### Screening sheets that contain antimony for a specified ionisation energy

With HSE06+D3(BJ) in VASP, 8 sheets that contain antimony are calculated one at a time until an ionisation energy within 0.04 eV of 5.23 eV is found. Before these calculations, all structures were relaxed with PBE+D3(BJ).

The candidates and their band gap, as obtained in earlier calculations, are set out below.

| candidate | form | band gap (eV) |
|---|---|---|
| Sb2Te3 | 3 layers | 0.4 |
| Sb2Se3 | 3 layers | 0.3 |
| BiSbBr6 | single layer | 3.3 |
| Sb2Te2Se | single layer | 1.0 |
| Bi3SbTe6 | 2 layers | 0.8 |
| Sb4Se3S3 | 2 layers | 1.5 |
| BiSbS3 | 2 layers | 1.1 |
| BiSb3Te6 | single layer | 1.1 |

For sheets that contain antimony, previous results show that the ionisation energy is mostly higher where the band gap is larger. The next candidate is chosen with this in mind. Candidate 1: BiSbBr6. Result: 7.35 eV. The result exceeds the target. The next candidate therefore has a smaller band gap: Sb2Te2Se (1.0 eV), which gives 5.12 eV. This is too low, so a crystal with a larger band gap is taken next: BiSb3Te6, with 1.1 eV. It gives 5.26 eV. The result matches the target of 5.23 eV, so this crystal is the one looked for, found after three runs.